Which of 8 crystals of two elements had a refractive index at 589 nm of 1.55, within 0.07? We calculated one candidate after another with LAK in VASP. Each candidate's band gap, taken from earlier calculations, is given in the table.

| candidate | structure | band gap (eV) |
|---|---|---|
| Mo3P2 | P4/mbm | 0.00 |
| SiO2 | P3_221 | 6.55 |
| Ga2Mo3 | P4/mbm | 0.00 |
| Hf5Si3 | P6_3/mcm | 0.00 |
| Ti5Si3 | P6_3/mcm | 0.00 |
| MgSe | rock salt | 2.60 |
| NiGe | Pnma | 0.00 |
| MgO | rock salt | 5.95 |

For crystals of two elements, a larger band gap had mostly come with a lower refractive index at 589 nm in earlier results, so the search followed that trend.

We started with Hf5Si3, which gave 3.59. The result was above the target, so SiO2 came next, at a larger band gap of 6.55 eV. It gave 1.54. This was the crystal the search had been looking for, found after two runs.